**Target maximum zone-centre phonon frequency without LO shift in crystals of space group P6_3/mmc: candidate search**

The question is which of 9 crystals of space group P6_3/mmc reaches a maximum zone-centre phonon frequency without LO shift of 771 cm⁻¹ within 20 cm⁻¹. Calculations with r2SCAN in the unnamed code address one candidate at a time. Previously calculated mean nearest-neighbour distances of the candidates are as follows.

| candidate | mean nearest-neighbour distance (Å) |
|---|---|
| Li3P | 2.473 |
| CaClF | 2.516 |
| InCuO2 | 1.917 |
| AlInO3 | 1.936 |
| Ta4SiC3 | 2.262 |
| MoAs | 2.548 |
| Al11InO17 | 1.830 |
| ScAgO2 | 2.085 |
| Hf2SnC | 2.475 |

For crystals of space group P6_3/mmc, earlier results indicate that maximum zone-centre phonon frequencies without LO shift mostly fall as mean nearest-neighbour distances rise. Candidates are chosen accordingly.

First candidate: Al11InO17. Its maximum zone-centre phonon frequency without LO shift is 1044 cm⁻¹. Above target. Ta4SiC3, whose mean nearest-neighbour distance is larger at 2.262 Å, gives 667 cm⁻¹. The last two results, joined by a straight line, place the target near a mean nearest-neighbour distance of 2.143 Å. ScAgO2, with 2.085 Å, is closest of those left. Result: 674 cm⁻¹. That is too low. Next comes a crystal with a smaller mean nearest-neighbour distance: AlInO3, at 1.936 Å. It gives 784 cm⁻¹. This crystal satisfies the search for 771 cm⁻¹. Total: four runs.